At what biaxial strain in the (0001) plane does the mean nearest-neighbour distance of Al3As2P (P3m1) come to 2.3924 Å, within 0.0020 Å? To find out, calculations were run with PET-OMAD-S in UPET 0.3.1. Calculations are available only at the settings -2.4, -1.2, 0, +1.2 and +2.4 %.

Starting at 0 %, the calculation produces 2.4112 Å. The value so far is too high. Since stretching a crystal usually moves its atoms apart, the next run used −2.4 %, which gave 2.3876 Å.

The target is bracketed by the runs at −2.4 % and 0 %. A calculation at −1.2 %, in between, gives 2.3992 Å. The search ends without a suitable setting. The target of 2.3924 Å falls between the results for the neighbouring settings −2.4 % and −1.2 %, yet both lie outside the tolerance. The nearest result is that of −2.4 %, at 2.3876 Å, and linear interpolation places the target at about −1.9 %.